## Which of the films with (110) faces has the required surface energy?

We are given 11 films with (110) faces and wish to find one whose surface energy lies within 0.030 J/m² of 2.401 J/m². The surface energy is computed for a single candidate at a time, with Stillinger-Weber in LAMMPS 22 Jul 2025.

We begin with the mean nearest-neighbour distance of each candidate, known from previous calculations and set out below.

```
candidate,crystal structure,film,mean nearest-neighbour distance (Å)
HgZnTe2(110),I-42d,13.4 Å,2.68
HgSe(110),zinc blende,13.1 Å,2.63
CdTe(110),zinc blende,11.7 Å,2.82
HgS(110),zinc blende,16.6 Å,2.54
ZnSe(110),zinc blende,6.1 Å,2.46
HgTe(110),zinc blende,11.6 Å,2.80
GaN(110),zinc blende,11.0 Å,1.95
CdS(110),zinc blende,8.4 Å,2.53
ZnTe(110),zinc blende,17.1 Å,2.64
CdZnS2(110),I-42d,7.9 Å,2.40
ZnS(110),zinc blende,15.1 Å,2.34
```

Among films with (110) faces, a larger mean nearest-neighbour distance has mostly gone with a lower surface energy in earlier results, and this guides which candidate to try. The search opens with ZnTe(110), which gives 0.720 J/m². That is too low, so we turn to a crystal with a smaller mean nearest-neighbour distance: GaN(110), whose mean nearest-neighbour distance is 1.95 Å. It gives 2.416 J/m². With this result we have found the crystal sought, and the search ends.